The question addressed was which of 16 crystals that contain carbon attains a shear modulus of 186 GPa, within 6 GPa. The shear modulus was calculated successively for single candidates, using PET-OMAD-S with UPET 0.3.1.

From earlier calculations, the following values of formation energy are available for the candidates.

```
candidate     structure  formation energy (eV/atom)
TiNb3Si2C6         P3m1                       0.010
Hf2TaC3           P-3m1                      −0.953
Ga2CS               R3m                      −0.069
Ta2Nb2CN           P3m1                      −0.784
Ti3CN2             C2/c                      −1.667
Hf3C2N             Immm                      −1.400
HfTi2C2N          P-3m1                      −1.295
Ge2SnPb2C         I-4m2                       0.703
HfTa4C5            C2/m                      −0.781
Al2CS               R3m                      −0.450
Nb3B2C             Amm2                      −0.389
HfC         zinc blende                      −0.244
Ta3W3C5              Cm                      −0.319
Hf3W3C2N4          P321                      −0.862
Zr3CN2            P-3m1                      −1.672
Ga2CS              P3m1                      −0.063
```

The selection is guided by earlier results for crystals that contain carbon, in which a higher formation energy mostly went with a lower shear modulus.

1. The search was started with HfTi2C2N. Its shear modulus was found to be 176 GPa.
2. A result below the target was obtained, so Hf3C2N was selected, having a lower formation energy of −1.400 eV/atom. The calculation gave 172 GPa.
3. Contrary to the rule of thumb, the result for Hf3C2N departed from the target. The formation energy alone is thus insufficient as a guide, and the search was continued. A result below the target was obtained, so Ti3CN2 was selected, having a lower formation energy of −1.667 eV/atom. The calculation gave 185 GPa.

This crystal is therefore the one that was sought, and the search is ended.